Target for this search: an effective hole mass of 1.5 mₑ, within 0.1 mₑ, among 8 crystals of two elements. Candidates are calculated in turn with rSCAN in GPAW. Relaxation of the structures had been done with r2SCAN+D3(BJ) before this step. Listed here is band gap for the candidates, as found in earlier calculations.

| candidate | structure | band gap (eV) |
|---|---|---|
| SI2 | rutile | 1.1 |
| SiS2 | P4_2/nmc | 1.9 |
| AlCl3 | C2/m | 5.8 |
| YCl3 | C2/m | 5.0 |
| MoS2 | R3m | 1.0 |
| TeI2 | rutile | 0.9 |
| GaTe | R3m | 0.6 |
| SeI2 | rutile | 1.0 |

The choice of candidates draws on earlier results for crystals of two elements, in which those with a larger band gap mostly show a larger effective hole mass.

For the first candidate, SiS2, the effective hole mass comes out at 1.0 mₑ. Since the result is too low, YCl3 is chosen next for its larger band gap of 5.0 eV, and it gives 1.5 mₑ. That matches 1.5 mₑ closely enough, so the search stops after two runs.